Question: at which strain along [010] under uniaxial stress does the transverse strain of B3PN2 (Cm) come to 0.308 %, within 0.030 %? I answer it with GFN1-xTB calculations in tblite. I have no settings other than -2.4, -1.2, +1.2 and +2.4 % to work with.

At -1.2 % the result is 0.162 %. Current result: too low. Because a crystal that is stretched in one direction usually shrinks across it, the next setting is -2.4 %. It gives 0.324 %. That is within the tolerance, so I stop here. By interpolation, I estimate 0.308 % at about -2.28 %.